### Screening crystals that contain silicon by minimum direct gap

Which of 13 crystals that contain silicon has a minimum direct gap of 1.689 eV, within 0.200 eV? The minimum direct gap is calculated for one candidate at a time, with HSE06 in the unnamed plane-wave code. Structure relaxation was done separately, with PBEsol.

Each candidate comes with a known mean atomic mass:

```
candidate	mean atomic mass (u)
Tl2HgSiTe4 (I-42m)	143.48
ZrSiO4 (P4/nbm)	30.55
Si6GeSn3 (R3m)	59.73
Hf2SiSnO8 (I-4m2)	52.65
Si3CO8 (P3m1)	18.69
ZrSiO4 (P2_1/c)	30.55
Si14SnC (P-42m)	32.74
HfSi2GeO8 (Pm)	36.27
ZrSi3O8 (P3m1)	25.29
HfSi3C4 (P3m1)	38.85
Si3Ge2 (R-3m)	45.90
Rb2Ag2SiGeO6 (C2)	48.62
Si7Sn (Cm)	39.41
```

For crystals that contain silicon, earlier results help. When the mean atomic mass is higher, the minimum direct gap is mostly smaller. The choice follows this trend.

First up: Si7Sn, with a minimum direct gap of 1.048 eV. The value is below the target. Next is ZrSiO4 (P4/nbm), with a lower mean atomic mass of 30.55 u. It gives 5.312 eV. Linear estimate: mean atomic mass near 38.08 u. Of the remaining crystals, HfSi3C4 is closest (38.85 u). The calculation gives 1.577 eV. Close enough. This is the crystal with a result near 1.689 eV, and no more candidates are needed.